The aim was to find the biaxial strain in the (0001) plane at which the density of ScGaIn2O6 (R3) reached 6.30 g/cm³ within 0.01 g/cm³. This was determined from PBE calculations in the unnamed code. The grid of settings comprised -3.6, -2.4, -1.2 and 0 % only.

The first run, at 0 %, gave 6.05 g/cm³. The value obtained so far was too low. Since stretching a crystal usually lowers its density, the next run used −1.2 %, which gave 6.13 g/cm³. A straight line through the last two runs reached the target at about −3.7 %. The nearest available setting was −3.6 %, which gave 6.30 g/cm³. This lay close enough to the target of 6.30 g/cm³, and the search stopped after three runs.

In the order of execution, the runs described in this section were as follows.

| strain (%) | density (g/cm³) |
|---|---|
| 0 | 6.05 |
| −1.2 | 6.13 |
| −3.6 | 6.30 |